**How the thickness of a film with (100) faces changes the minimum direct gap of WO3 (P4/ncc)**

Here is our question. At which thickness of a film with (100) faces does the minimum direct gap of WO3 (P4/ncc) reach 2.46 eV, within 0.09 eV? We answer it with r2SCAN calculations in the unnamed plane-wave code. Keep in mind that only a few settings are available. They are 5.2, 7.9, 10.5 and 13.1 Å.

Our starting point is 10.5 Å. There the calculation gives 1.84 eV. The value falls short of the target. To learn which way to go, we need another point. At 7.9 Å we obtain 2.48 eV. This value lies within the tolerance. The search ends after two runs.